How the biaxial strain in the (100) plane can bring LiLa2NiSb4 (P-4m2) to a wanted in-plane stress

This part of the report searches for the biaxial strain in the (100) plane that gives LiLa2NiSb4 (P-4m2) an in-plane stress of -1.20 GPa, within 0.20 GPa, based on calculations with PBE in the unnamed plane-wave code. Only the settings -2, -1, +1 and +2 % were available for the runs.

Starting at +2 %, the calculation returns 2.11 GPa.

Physics gives a clear hint here: more stretching needs more tensile stress. With the value too high, the next setting to try was +1 %, and it produced 1.10 GPa.

According to a straight line through the last two points, the target lies at about -1.3 %. The nearest setting that can be used is -1 %, which gives -1.17 GPa.

This is close enough to the target of -1.20 GPa, so the search ended after three runs.

For reference, every run from this search is collected in the following table, in the order they were made.

| strain (%) | in-plane stress (GPa) |
|---|---|
| 2 | 2.11 |
| 1 | 1.10 |
| -1 | -1.17 |